### Going through crystals of space group Cmcm to hit a chosen density

Here we have 10 crystals of space group Cmcm, and we want the one whose density is 7.1 g/cm³, within 0.2 g/cm³. We'll compute density candidate by candidate with PET-MAD-S 1.6 in UPET. For guidance, this is the known mean atomic mass of each candidate:

```json
[
  {"candidate": "CaSO4", "mean atomic mass (u)": 22.7},
  {"candidate": "NaMgF3", "mean atomic mass (u)": 20.9},
  {"candidate": "TaBiO4", "mean atomic mass (u)": 75.7},
  {"candidate": "CsKCl2", "mean atomic mass (u)": 60.7},
  {"candidate": "ZrGe2", "mean atomic mass (u)": 78.8},
  {"candidate": "Sc2SnO5", "mean atomic mass (u)": 36.1},
  {"candidate": "MgAl2", "mean atomic mass (u)": 26.1},
  {"candidate": "Cs2AgBi", "mean atomic mass (u)": 145.7},
  {"candidate": "YRe2SiC", "mean atomic mass (u)": 100.3},
  {"candidate": "CaBi2", "mean atomic mass (u)": 152.7}
]
```

Here's a helpful pattern: among crystals of space group Cmcm, the mean atomic mass and the density tend to rise together. A higher mean atomic mass mostly means a higher density.

Starting with YRe2SiC, the result is 10.8 g/cm³. The value being too high, the search turns to Sc2SnO5, which has a lower mean atomic mass (36.1 u). Its calculated value is 4.5 g/cm³. A linear estimate from the last two runs points to a mean atomic mass of around 62.6 u. So next is CsKCl2, at 60.7 u, and the result is 2.8 g/cm³. So CsKCl2 took us further from the target, even though mean atomic mass said otherwise. Mean atomic mass is only a rough guide, and the search continues. Since the result is below the target, we pick ZrGe2 with its higher mean atomic mass of 78.8 u. That gives 7.1 g/cm³. This one meets the target of 7.1 g/cm³ within the tolerance, which makes it the crystal we were after.